Which pressure brings the change in volume per atom of NaN3 (C2/m) to -17.754 %? We accept anything within 0.500 %. To find out, we run PBEsol in VASP 6.6.1. There are runs at 1.5, 3, 4.5 and 6 GPa. Those are the only settings we can use.

The search begins at 4.5 GPa, which gives -16.137 %. Too high. With only one point, the direction is unclear. A second run at 6 GPa gives -18.855 %. The search ends without a match. The results for 4.5 GPa and 6 GPa lie on either side of -17.754 %. These settings are neighbours, and neither is within the tolerance. 6 GPa is closest, with -18.855 %. Between them, a straight line crosses the target at about 5.4 GPa.